Of 16 crystals that contain molybdenum, one with a basal-plane phonon-limited resistivity at 300 K of 20.9 μΩ cm, within 1.0 μΩ cm, is sought. Each candidate is calculated in turn with PBEsol in the unnamed plane-wave code.

Values of Drude plasma energy from earlier calculations are as follows.

| candidate | Drude plasma energy (eV) |
|---|---|
| Mo2SbAs (P-6m2) | 4.68 |
| VMoC2 (P-3m1) | 5.05 |
| WMoB (P3m1) | 5.48 |
| TaNbMo (P3m1) | 7.60 |
| WMoC (I-4m2) | 4.75 |
| TaW2Mo (P4/mmm) | 7.00 |
| WMoGe (R3m) | 3.83 |
| W3Mo (P4/mmm) | 7.70 |
| WMo (P4/nmm) | 7.62 |
| Ta2VMo3 (P4/mmm) | 7.75 |
| WMoSi4 (P4/mmm) | 2.55 |
| TiMoGe2 (P4mm) | 5.06 |
| Ti3Rh2Mo (P4/mmm) | 3.75 |
| NbMo (P4/mmm) | 7.38 |
| TaNbMoP3 (P-6) | 3.88 |
| Ta3Mo (P4/mmm) | 8.19 |

Trend for crystals that contain molybdenum from earlier results: higher Drude plasma energy, mostly lower basal-plane phonon-limited resistivity at 300 K. The candidates are chosen accordingly. Starting with Mo2SbAs, the basal-plane phonon-limited resistivity at 300 K comes out as 23.8 μΩ cm. Too high. Next candidate, higher in Drude plasma energy: TiMoGe2 (5.06 eV), with 11.4 μΩ cm. The last two results, joined by a straight line, place the target near a Drude plasma energy of 4.77 eV. WMoC, with 4.75 eV, comes nearest and gives 20.2 μΩ cm. This meets the target of 20.9 μΩ cm, so the search ends with this crystal.